The aim is to find the pressure at which Cs2Se (P6_3/mmc) has a minimum direct gap of 2.07 eV to within 0.02 eV. Each run is a PBE calculation in GPAW. The accessible settings are limited to 0, 0.5, 1 and 2 GPa.

We start at 0 GPa and obtain 1.86 eV. At the end of the range, the first run fell short of the target. That leaves the settings on one side only. With 0.5 GPa, the result is 1.97 eV.

A straight line through the two latest results crosses the target at roughly 0.95 GPa. With 1 GPa as the nearest available setting, the run gives 2.07 eV. This meets the target within the tolerance, which ends the search.